# Adjustment of pressure for a prescribed effective electron mass of TaSbO5 (I4mm)

The pressure at which the effective electron mass of TaSbO5 (I4mm) comes to 1.05 mₑ, within 0.03 mₑ, is sought. Calculations were performed with PBEsol in SIESTA 5.4.2. Relaxation of the crystal structures had been carried out with r2SCAN in advance. No settings other than 0, 2, 4 and 8 GPa were considered in the calculations.

The search is started at 0 GPa, where 0.95 mₑ is obtained. A value that was too low was obtained in the first run, which used one of the two extreme settings. The remaining candidates all lay on one side, and 4 GPa was taken next. The result was 1.07 mₑ.

The target 1.05 mₑ is thereby reached within the tolerance, and no further runs were made. By interpolation between the runs, a value of exactly 1.05 mₑ corresponds to about 3.33 GPa.